Question: what strain along [010] under uniaxial stress gives Ge2N2O (Cmc2_1) a uniaxial stress of -1.258 GPa, within 0.300 GPa? Runs at several settings with BEEF-vdW in VASP answer it. Possible runs are restricted to the settings -2, -1, +1 and +2 %.

Starting at +2 %, the value comes out as 2.726 GPa. Current value: too high. Because more stretching needs more tensile stress, the search moves toward +1 %. Result: 1.415 GPa. A linear estimate through the two latest runs points to about -1.0 %. Taking the nearest setting, -1 %, we obtain -1.351 GPa. That is close enough to the target -1.258 GPa, and the search ends after three runs.

The runs made so far are gathered in the following table, in order.

```
strain (%)	uniaxial stress (GPa)
2	2.726
1	1.415
-1	-1.351
```